# A search by maximum atomic spin moment among crystals that contain manganese

We search 15 crystals that contain manganese for one whose maximum atomic spin moment equals 3.842 μB within 0.100 μB. Each candidate in turn gets a calculation with PBEsol in CP2K 2026.2. We use crystal structures that r2SCAN relaxed beforehand.

Earlier calculations give the density of states near the Fermi level of each candidate, as the following table lists.

| candidate | structure | DOS within 0.2 eV of the Fermi level (states/eV per atom) |
|---|---|---|
| MnPtAs | P4_2/mmc | 0.424 |
| Mn2As | P4/nmm | 0.941 |
| ZrMn2 | cubic Laves | 1.109 |
| MnPtBi | P4_2/mmc | 0.476 |
| MnFe | CsCl type | 1.176 |
| MnPtSb | P4_2/mmc | 0.446 |
| Mn4GeTe5 | R-3m | 0.322 |
| MnFe2CoPt2 | P4/mmm | 0.522 |
| MnFe3Co2 | P-3m1 | 0.729 |
| MnRhAs | P-62m | 0.658 |
| VMnO3 | R3c | 0.580 |
| Mn2SiGe | P2_1 | 0.579 |
| MnHO2 | Cmcm | 0.345 |
| MnPtSn | P4_2/mmc | 0.451 |
| SrMnInO4 | I4mm | 0.292 |

To choose among the candidates, the search uses what earlier results show for crystals that contain manganese, namely that a higher density of states near the Fermi level mostly comes with a smaller maximum atomic spin moment. For VMnO3, the first candidate, the calculated maximum atomic spin moment is 4.328 μB. This is too high, so the next candidate has a higher density of states near the Fermi level: MnRhAs, with 0.658 states/eV per atom. It gives 3.866 μB. So the search ends here, with the crystal it looks for.